Screening crystals that contain niobium for a desired mean nearest-neighbour distance

Which of 11 crystals that contain niobium has a mean nearest-neighbour distance of 2.61 Å, within a tolerance of 0.02 Å? To answer this, the mean nearest-neighbour distance of individual candidates is calculated in turn with PBEsol in Quantum ESPRESSO 7.5.

The following table lists the known mean atomic mass of each candidate.

| candidate | mean atomic mass (u) |
|---|---|
| Ca2NbBiO6 (P4/mmm) | 47.8 |
| Nb3AlC2N2 (Cm) | 44.7 |
| Nb2CS (P6_3/mmc) | 57.5 |
| BaSrNb2O6 (P4/mmm) | 50.7 |
| Li5NbO5 (C2/m) | 18.9 |
| Ta2Nb3P5 (P-6m2) | 79.5 |
| Nb3V2N5 (R-3m) | 45.1 |
| NbCo2Ir (P4/mmm) | 100.7 |
| Hf3Nb2O10 (I4/mmm) | 58.8 |
| BaSrTiNbO6 (P4mm) | 46.2 |
| Nb2O5 (Pmm2) | 38.0 |

As earlier results for crystals that contain niobium show, those with a higher mean atomic mass mostly have a larger mean nearest-neighbour distance as well, and this relationship informs the order in which candidates are examined.

As the first candidate, Ta2Nb3P5 is calculated, yielding a mean nearest-neighbour distance of 2.52 Å.

The result is below the target, which points to a crystal with a higher mean atomic mass. For NbCo2Ir, with a mean atomic mass of 100.7 u, the value obtained is 2.61 Å.

This crystal is therefore the one that was sought, and the search ends after two runs.